Finding the pressure at which BaSe (rock salt) reaches a set mean nearest-neighbour distance

At which pressure does the mean nearest-neighbour distance of BaSe (rock salt) reach 3.2243 Å, within 0.0050 Å? We answer this with PW91 calculations in ABINIT. The settings available for the runs are 0, 1, 2 and 4 GPa, and no others.

We start at 1 GPa and get 3.2927 Å. The current value is too high. From physics, pressure usually brings the atoms closer together. That points us to 2 GPa, and the run gives 3.2673 Å.

Following a straight line through the two latest results, the target should lie near 3.7 GPa. The run at 4 GPa, the nearest setting, gives 3.2235 Å. The result matches the target within the tolerance, so we stop here.